## Crystals of space group I4/m that contain selenium: selection of a crystal with a given density

A crystal with a density of 6.004 g/cm³, within a tolerance of 0.100 g/cm³, is sought among 12 crystals of space group I4/m that contain selenium. Calculations are performed one crystal at a time, with PBEsol in GPAW.

The table below lists the candidates together with their mean atomic mass, which is available beforehand.

| candidate | mean atomic mass (u) |
|---|---|
| Ag4TeSe5 | 95.39 |
| Au4TeSe5 | 131.03 |
| Ba2CuWSe6 | 99.59 |
| Mg5TeSe4 | 56.50 |
| CdSn4Se5 | 98.21 |
| Ba2CaWSe6 | 97.24 |
| Sr2CuSeO6 | 41.38 |
| Ba2CuMoSe6 | 90.80 |
| Ca5TeSe4 | 64.39 |
| BaFe2Se4 | 80.70 |
| Ba5TeSe4 | 113.01 |
| Ba2CuTeSe6 | 93.96 |

The choice of candidates is guided by earlier results for crystals of space group I4/m that contain selenium, in which a higher mean atomic mass mostly goes with a higher density. A first calculation for CdSn4Se5 gave a density of 6.391 g/cm³. To bring the value down, the search moved to a lower mean atomic mass: Ba2CuMoSe6, with 90.80 u, gave 5.939 g/cm³. The value falls within the tolerance, so the search was stopped at this crystal.